At which share of Te replaced by S does the lattice parameter b of BiSb3Te4Se2 (Cm) reach 4.2545 Å, within 0.0100 Å? This section answers the question with PBE+D4 calculations in CP2K. Calculations are available only at 0, 25, 50, 75 and 100 %.

The initial run is made at 50 % and gives 4.1223 Å. The result lies below the target. To find out which way to move, a second run is made at 100 %, giving 3.9842 Å. A straight line through the previous two results crosses the target at about 2 %. Taking the nearest available setting, 0 %, yields 4.2597 Å. This meets the target 4.2545 Å within the tolerance, and no further run is needed.